# Adjusting strain along [0001] under uniaxial stress to obtain a given band gap for MgZnO2 (R-3m)

Using VASP 6.6.1 with PBE, I determine at which strain along [0001] under uniaxial stress the band gap of MgZnO2 (R-3m) is 2.31 eV, to within 0.01 eV. The set of settings I can compute is fixed to 0, +1.5, +3 and +4.5 %, and no other setting can be checked.

At +4.5 %, the first calculation yields 2.10 eV. The first run, at the extreme end of the available settings, gave a result that was too low, so only the settings on one side of it remain. I continue with +1.5 %, which gives 2.31 eV. With this the target is met, and I close the search after two runs.